## Volume per atom of TaNbN2 (P3m1) as a function of pressure

Task: find the pressure at which TaNbN2 (P3m1) has a volume per atom of 12.57 Å³, give or take 0.02 Å³. Each run uses PBEsol in VASP. The available settings are 0, 2.5, 5 and 10 GPa. No others can be run.

A first calculation at 0 GPa gives 12.83 Å³.

The current value is too high. It is known that pressure lowers the volume per atom. This points towards 2.5 GPa, which gives 12.70 Å³.

From the last two runs, a linear estimate gives roughly 5.0 GPa. The closest setting we can use is 5 GPa. There the value is 12.58 Å³.

The target is met, so the search finishes.